We search for the biaxial strain in the (100) plane that brings the volume per atom of ZrPtSe2S2 (C2/m) to 20.694 Å³ ± 0.020 Å³. All runs use PBE+D3(BJ) in GPAW 26.7.0. Only the settings -1, -0.5, 0, +0.5 and +1 % can be used.

The search begins at -0.5 %, which gives 20.815 Å³.

The last result is too high, and stretching a crystal usually gives it more volume. The next setting is -1 %. It yields 20.698 Å³.

The value 20.698 Å³ at -1 % meets the target of 20.694 Å³. This took two runs.